Using PBE in CP2K 2026.2, I searched for the biaxial strain in its plane at which Bi2Se3 (single layer) has a film height of 6.99 Å, with a tolerance of 0.01 Å. It should be said that runs could only be carried out at 0, +1, +2 and +3 %, and no intermediate settings were considered.

A first run was made at 0 %, and the result is 7.06 Å.

The first run used the setting at one end of the available range, and the value it gave was too high. This meant that only the settings on one side of it were left to try, so the next run used +1 %, which gave 6.99 Å.

This lies close enough to the target of 6.99 Å, and the search was therefore stopped after two runs.